This search covers 11 crystals of space group P6_3/mmc, and the aim is a density of 3.4 g/cm³ within 0.2 g/cm³. Candidates are calculated one by one with r2SCAN+D3(BJ) in the unnamed plane-wave code.

Already known for all candidates, the mean atomic mass is listed below.

```
candidate,mean atomic mass (u)
Ti2Sn,71.48
BiI,167.94
HfP,104.73
BaAgBi,151.39
AlS,29.52
Ti2In,70.18
GaS,50.89
TaSe2,112.96
MgMoN2,37.07
AlN,20.49
InS,73.44
```

Among crystals of space group P6_3/mmc, a higher mean atomic mass has mostly gone with a higher density in earlier results. The choice of candidates follows this trend.

For InS, the first candidate, the density comes out as 4.6 g/cm³.

This is too high, so a crystal with a lower mean atomic mass is next: GaS, with 50.89 u. It gives 3.9 g/cm³.

A straight line through the last two results puts the target at a mean atomic mass of about 34.78 u. Of those left, MgMoN2 comes nearest (37.07 u), and it gives 6.5 g/cm³.

This does not follow the rule of thumb: MgMoN2 lies further from the target than before, so more than the mean atomic mass is involved. The search continues. Since the result is above the target, the next candidate has a lower mean atomic mass. The choice is AlN (20.49 u), which gives 3.5 g/cm³.

That value lies close enough to 3.4 g/cm³, and this crystal ends the search after four runs.